Our goal here: a volume per atom of 12.89 Å³ for Sr2ZrNbO6 (P4/mmm), within 0.04 Å³, by choosing the right pressure. All runs are done with PET-MAD-S 1.6 in UPET. The settings we are able to run are 0, 3, 6 and 12 GPa, and no others.

The first setting is 6 GPa, which gives 13.28 Å³. A value that is too high has to be corrected, and because pressure lowers the volume per atom, the correction means going to 12 GPa. That run gives 12.90 Å³. That falls within the tolerance, so the search is finished.